### Screening crystals of two elements for a target basal-plane phonon-limited resistivity at 300 K

The search covers 11 crystals of two elements for a basal-plane phonon-limited resistivity at 300 K of 5.93 μΩ cm ± 1.00 μΩ cm. Each candidate is calculated separately with r2SCAN in the unnamed plane-wave code. The table lists the Fermi velocity of every candidate, taken from earlier calculations.

```
candidate  structure  mean Fermi velocity (×10⁵ m/s)
AuPt3         I4/mmm                             3.2
ScCu2         I4/mmm                             5.3
TiGa          P4/mmm                             4.7
TiAg           P-3m1                             2.3
Ta2Ru         I4/mmm                             3.8
NbW2          I4/mmm                             8.4
CuRh2         I4/mmm                             3.3
Ag3Au         I4/mmm                            13.3
LuAu2         I4/mmm                             7.5
Cu2Ir      CdI2 type                             4.3
NbSi2         I4/mmm                             7.3
```

In earlier results for crystals of two elements, the Fermi velocity and the basal-plane phonon-limited resistivity at 300 K mostly move in opposite directions. A candidate with a higher Fermi velocity is therefore expected to have a lower basal-plane phonon-limited resistivity at 300 K.

The first candidate is TiAg, with a basal-plane phonon-limited resistivity at 300 K of 116.31 μΩ cm. The value is too high. Ag3Au, whose Fermi velocity is higher at 13.3 ×10⁵ m/s, gives 2.59 μΩ cm. The result is below target. Next is NbW2, with a lower Fermi velocity of 8.4 ×10⁵ m/s, giving 3.48 μΩ cm. The value is too low. LuAu2, whose Fermi velocity is lower at 7.5 ×10⁵ m/s, gives 8.97 μΩ cm. The search rule, applied to the data collected, narrows the required Fermi velocity to between 7.5 ×10⁵ m/s and 8.4 ×10⁵ m/s. None of the candidates still untested lies inside these limits. NbW2 came closest, with 3.48 μΩ cm. The search is therefore stopped without a crystal that meets the target of 5.93 μΩ cm.